At which biaxial strain in the (001) plane does Ga2InSb3 (Imm2) have a volume per atom of 30.457 Å³, within 0.060 Å³? This is determined with PBE+D3(BJ) calculations in CP2K. Runs are possible only at -2, -1, 0, +1 and +2 %.

Starting at +2 % gives 31.705 Å³.

Stretching a crystal usually gives it more volume. As the value is too high, +1 % is the next setting to try. It gives 31.404 Å³.

A linear estimate from the last two runs puts the target at about -2.1 %. The run at -2 %, the closest setting, gives 30.463 Å³.

This is close enough to 30.457 Å³. The search is complete.